Among 8 crystals of space group R3m, the one with a band gap of 6.151 eV, within 0.200 eV, was sought. The band gap was calculated for one candidate at a time at the TASK level with VASP 6.6.1. The structures used here were obtained from a preceding relaxation with HSE06+D3.

The mean atomic mass of each candidate, which is already known, is listed in the following table.

| candidate | mean atomic mass (u) |
|---|---|
| InSe | 97 |
| CuCN | 30 |
| AuCN | 74 |
| CSO | 20 |
| MoS2 | 53 |
| SeCO | 36 |
| AgCN | 45 |
| Sb2TeSe2 | 106 |

Candidates were selected with the help of earlier results for crystals of space group R3m, which show that a higher mean atomic mass mostly coincides with a smaller band gap.

The first candidate was MoS2, for which a band gap of 1.278 eV was obtained. As the value was too low, CSO was taken next because of its lower mean atomic mass of 20 u. A value of 6.069 eV was obtained. Agreement within the tolerance was thereby obtained, and the search among the crystals was ended after two runs.